### Among crystals of space group Pmm2: finding a crystal with a given formation energy

The task was to find a crystal with a formation energy of -2.724 eV/atom, within 0.100 eV/atom, among 12 crystals of space group Pmm2. Calculations used LDA in VASP, one crystal after another. The mean atomic mass was already known for every candidate. It is listed below.

```
candidate     mean atomic mass (u)
Ba2ZrTiO6                    50.97
Cs2ZnPbBr6                  101.78
In2NiCu7Ag2                  79.07
Ta3SbO10                     58.90
WMoSiN                       80.47
Nb3Al2Mo3                    77.57
TaGaCd2P4                    74.92
Zn2Hg2Te2SeS                112.27
Zr2HfTiO8                    44.73
KScTi2O6                     27.58
ZrHf2NbO8                    55.76
ZrTa3Si4                     93.30
```

Earlier results for crystals of space group Pmm2 showed a pattern. Those with a higher mean atomic mass mostly had a higher formation energy. This guided the choice.

Zr2HfTiO8 was calculated first. The formation energy was -3.745 eV/atom. Below the target. A crystal with a higher mean atomic mass was needed. We took Ta3SbO10 (58.90 u), which gave -2.784 eV/atom. This was the crystal we were looking for. The search stopped.